### Finding the biaxial strain in the (10-10) plane at which CuScO2 (P6_3/mmc) reaches the wanted strain normal to the plane

The task is to find the biaxial strain in the (10-10) plane giving CuScO2 (P6_3/mmc) a strain normal to the plane of −1.8 %, to within 0.2 %. Runs are done with PBEsol in the unnamed code. At present, runs can be done only at -2.4, -1.2, +1.2 and +2.4 %.

We start at −2.4 % and obtain 2.1 %.

It is known that a crystal that is stretched in a plane usually gets thinner across it. With the value too high, the next setting is −1.2 %, and it gives 1.0 %.

The last two runs, joined by a straight line, point to about +1.9 %. The nearest setting available is +2.4 %, which gives −1.9 %.

That lies within tolerance of the target of −1.8 %. The search ends after three runs.

The runs described above are collected below in the order they were carried out.

```
strain (%),normal strain (%)
-2.4,2.1
-1.2,1.0
2.4,-1.9
```